Tuning the density of ZnCd2TeSe2 (Cm) by share of Se replaced by S

Calculations with r2SCAN in the unnamed code are used to find the share of Se replaced by S that brings the density of ZnCd2TeSe2 (Cm) to 5.258 g/cm³, within 0.020 g/cm³. Calculations can be done at 0, 37.5, 62.5, 87.5 and 100 % and at no other setting.

At 0 %, the first run gives 5.553 g/cm³.

A value that is too high at the outermost setting leaves a single direction open. The search therefore continues with 37.5 % and obtains 5.389 g/cm³.

By a linear estimate from the last two runs, the target lies at about 67 %. The next run is at 62.5 %, the nearest available setting, and gives 5.270 g/cm³.

The result lies close enough to 5.258 g/cm³, so the search stops after three runs.